The question here is which of 14 crystals of space group Ama2 has a Debye temperature of 218.85 K, within 8.00 K. The Debye temperature is calculated one candidate at a time with SevenNet-l3i5 in SevenNet 0.13.0. Earlier calculations give the volume per atom for every candidate, as shown in the following table.

```
candidate   volume per atom (Å³)
MgAg2SnS4                 24.630
CdCu2GeTe4                29.460
TaNbN2                    11.028
Zn2SiGeAs4                23.084
CdCu2SnTe4                30.964
Ag2HgSnS4                 25.620
GaCuHg2S4                 22.768
AuPd2Sn                   17.452
ZnCu2GeTe4                28.327
Cu2HgSnTe4                31.040
BaTiSnPbO6                15.657
Mn2FeSn                   13.984
CdAg2SnS4                 25.402
Ni2AuSn                   15.259
```

Among crystals of space group Ama2, the Debye temperature has mostly been found to decrease as the volume per atom becomes larger in earlier results, so this helped decide which candidate to try next. The search starts with Ag2HgSnS4, which gives 179.36 K. The value is too low. The next choice is therefore GaCuHg2S4, which has a smaller volume per atom of 22.768 Å³, and its result is 213.75 K. Since this lies within the tolerance, this crystal is the one being searched for.